PbSb2O6 (R-3m): pressure required for a target density

Calculations with r2SCAN in VASP serve to find the pressure at which the density of PbSb2O6 (R-3m) equals 7.89 g/cm³ within 0.01 g/cm³. No settings other than 0, 1.5, 3 and 4.5 GPa were accessible to the calculations.

The initial run at 4.5 GPa yields 8.05 g/cm³. Since pressure raises the density and the present value is too high, 3 GPa is the natural next setting. It yields 7.97 g/cm³.

By a linear estimate from the last two runs, the target lies at about 1.5 GPa. The nearest setting, 1.5 GPa, yields 7.89 g/cm³. This falls within the tolerance, which concludes the search.

Each run described above appears in the table below, in the order carried out.

| pressure (GPa) | density (g/cm³) |
|---|---|
| 4.5 | 8.05 |
| 3 | 7.97 |
| 1.5 | 7.89 |